This record addresses the following question: which of 9 crystals of space group F-43m has a band gap of 3.44 eV, within 0.20 eV? The band gap is calculated for one candidate at a time with HSE06@PBE in GPAW. The crystal structures were relaxed beforehand with PBEsol. For every candidate, the mean atomic mass is available in advance, as shown here.

\begin{tabular}{lr}
\hline
candidate & mean atomic mass (u) \\
\hline
CsNaGeF6 & 38 \\
SrSeO4 & 38 \\
BaNaHfNbO6 & 53 \\
CaZrSnPbO6 & 55 \\
CsNaGeCl6 & 49 \\
Hf5GeN8 & 77 \\
SrCaHfSnO6 & 52 \\
Rb8GeSnS8 & 63 \\
CsNaGeBr6 & 79 \\
\hline
\end{tabular}

The search draws on a tendency seen in earlier results for crystals of space group F-43m, where those with a higher mean atomic mass mostly have a smaller band gap.

1. CsNaGeF6 is taken first. Its band gap comes out as 8.21 eV.
2. As the result exceeds the target, the next candidate should have a higher mean atomic mass. Hf5GeN8, with 77 u, yields 1.84 eV.
3. A linear estimate from the last two results places the target near a mean atomic mass of 67 u. The closest remaining candidate is Rb8GeSnS8, at 63 u, which yields 3.16 eV.
4. The straight line through the two most recent results reaches the target at a mean atomic mass of about 60 u. CaZrSnPbO6, whose mean atomic mass of 55 u is nearest, yields 4.82 eV.

The search closes here without a result. According to the results collected and the rule used to guide the search, a crystal meeting the aim would have a mean atomic mass from 55 u to 63 u, and no untried candidate lies in this range. The closest approach, 3.16 eV, belongs to Rb8GeSnS8.